This memo tracks a search over 10 crystals that contain indium. Target density of states near the Fermi level: 0.19 states/eV per atom, within 0.02 states/eV per atom. Runs use PBE+D3(BJ) in VASP, one crystal at a time. Structures were not relaxed in these runs. They had been relaxed earlier with PBE. The search starts from the known mean atomic mass of each crystal, listed here.

| candidate | mean atomic mass (u) |
|---|---|
| In5Sn (R32) | 115.47 |
| GaIn2As2N (P3m1) | 77.20 |
| AlInSbP (P3m1) | 73.63 |
| Ga2InBiAs2 (P3m1) | 102.18 |
| InAu3 (Pmmn) | 176.43 |
| Al2In (CdI2 type) | 56.26 |
| InAg5Sn2 (Pmm2) | 111.45 |
| SrInBi (P6_3/mmc) | 137.14 |
| LaIn3 (Cu3Au type) | 120.84 |
| GaInCuO4 (R3m) | 44.58 |

Earlier results on crystals that contain indium are used here. In that group, the density of states near the Fermi level is mostly higher where the mean atomic mass is higher. The first run is on SrInBi. It gives 0.49 states/eV per atom. Too high. Next is a crystal with a lower mean atomic mass: AlInSbP, at 73.63 u. It gives 0.07 states/eV per atom. By a straight line through the last two results, the target lies near 91.78 u in mean atomic mass. Ga2InBiAs2 is closest at 102.18 u. It gives 0.19 states/eV per atom. This is the crystal that was looked for. The search ends after three runs.